**Finding the pressure that gives Rh5B4 (P6_3/mmc) a chosen density**

The aim is to find the pressure at which Rh5B4 (P6_3/mmc) has a density of 10.187 g/cm³, to within 0.030 g/cm³. Each trial setting is calculated with r2SCAN using VASP 6.6.1. Runs are available at 0, 5, 10, 15 and 20 GPa and at no other settings.

We begin at 10 GPa and obtain 9.877 g/cm³. The value obtained so far is too low. Since pressure raises the density, the next run uses 20 GPa, which gives 10.174 g/cm³. This is within the tolerance, so the search is complete.